We search 11 crystals of space group P3m1 that contain oxygen for a minimum direct gap of 3.1 eV, within 0.2 eV, calculating one candidate at a time with HSE06 in VASP 6.6.1. The calculations start from crystal structures that PBEsol has already relaxed. Below we list the mean atomic mass of the candidates, known beforehand.

\begin{tabular}{lr}
\hline
candidate & mean atomic mass (u) \\
\hline
CaZnCdO3 & 44 \\
LaYIn2O6 & 55 \\
LaYAl2O6 & 38 \\
SiGe2PbO8 & 42 \\
YScO3 & 36 \\
Si3SnO8 & 28 \\
ZnHgO2 & 74 \\
TiSi3O8 & 22 \\
SrMg2CO & 33 \\
LaYGa2O6 & 46 \\
Mg4SiGeO8 & 23 \\
\hline
\end{tabular}

Earlier results for crystals of space group P3m1 that contain oxygen show that those with a higher mean atomic mass mostly have a smaller minimum direct gap. We use this to guide the choice. First we calculate Mg4SiGeO8, which gives a minimum direct gap of 5.8 eV. We need a lower value, so we choose SiGe2PbO8, with a higher mean atomic mass of 42 u. Its result is 3.0 eV. With this crystal the search is complete after two runs, since it is the one we are looking for.